The aim is a mean nearest-neighbour distance of 1.9532 Å (tolerance 0.0007 Å) for Si6GeC5 (P31m), to be reached by adjusting the strain along [11-20] under uniaxial stress. All runs are carried out with VASP 6.6.1 at the PBE level. Calculations are available only at the settings -3, -1.5, 0, +1.5 and +3 %.

A first calculation is made at 0 %, with the result 1.9474 Å. Because stretching a crystal usually moves its atoms apart, a value that is too low indicates on which side the search should continue. Accordingly, +3 % is tried next, and 1.9545 Å is obtained. Since the target falls between the values obtained at 0 % and +3 %, a run is made at +1.5 %, between them, giving 1.9509 Å. A setting that meets the tolerance is not found. The target, 1.9532 Å, is bracketed by the results for the neighbouring settings +1.5 % and +3 %. The closer of these is +3 %, which gives 1.9545 Å. An estimate of about +2.5 % for the setting that would reach the target is obtained by linear interpolation.